Using VASP and PBE+U, the band gap on the k-point mesh of 13 crystals of space group Cmm2 that contain oxygen is calculated candidate by candidate until one reaches 0.50 eV within 0.08 eV. Gaps under 0.1 eV are given as zero.

The volume per atom of each candidate is known from earlier calculations and is listed in the table below.

| candidate | volume per atom (Å³) |
|---|---|
| HfMn4Pb5O15 | 12.68 |
| SrLaFe3O7 | 15.22 |
| NaV2CrO6 | 13.58 |
| VFe2As3O12 | 10.22 |
| HfCr4Pb5O15 | 13.09 |
| TbCr3PbO7 | 14.28 |
| TiV4Pb5O15 | 14.43 |
| BaYCr3O7 | 14.71 |
| SrYV3O7 | 15.09 |
| Ba2CaMn3O9 | 12.61 |
| LiCr2BiO6 | 12.66 |
| Ta2CoPb3O9 | 13.80 |
| LiCr2SbO6 | 12.59 |

Earlier results for crystals of space group Cmm2 that contain oxygen show that those with a larger volume per atom mostly have a larger band gap on the k-point mesh. This guides the choice of the next candidate. We begin with TiV4Pb5O15 and obtain 1.99 eV. To bring the value down, LiCr2SbO6 is calculated (volume per atom 12.59 Å³, smaller): 0.28 eV. Drawing a straight line through the last two points suggests a volume per atom of roughly 12.83 Å³. We take HfMn4Pb5O15, with 12.68 Å³, and obtain 0.00 eV. Against the rule of thumb, the result for HfMn4Pb5O15 moved away from the target, so volume per atom is not all that counts. The search continues. As the value falls short of the target, the next candidate should have a larger volume per atom. This is NaV2CrO6, at 13.58 Å³, which gives 1.04 eV. Next, a linear estimate gives a volume per atom of about 13.11 Å³, and HfCr4Pb5O15, with 13.09 Å³, is the closest candidate left. It gives 0.56 eV. Here we have found the crystal in question, and no further run is needed.